For MgSc2O4 (R3m), the question is which pressure gives a static permittivity of 19.1, with a tolerance of 0.2. The runs use PBEsol in VASP 6.6.1. Calculations are available only at 0, 2.5, 5 and 10 GPa.

Starting at 5 GPa, the result is 18.0. The value is too low, and a single run does not tell which direction to take, so a second run follows at 10 GPa, giving 16.6. Drawing a straight line through the last two results puts the target near 1.1 GPa. The run is made at 0 GPa, the nearest available setting, and gives 20.4. By a linear estimate from the last two runs, the target lies at about 3.4 GPa. The closest setting that can be used is 2.5 GPa, and it gives 19.0. That is close enough to the target of 19.1, and the search stops here.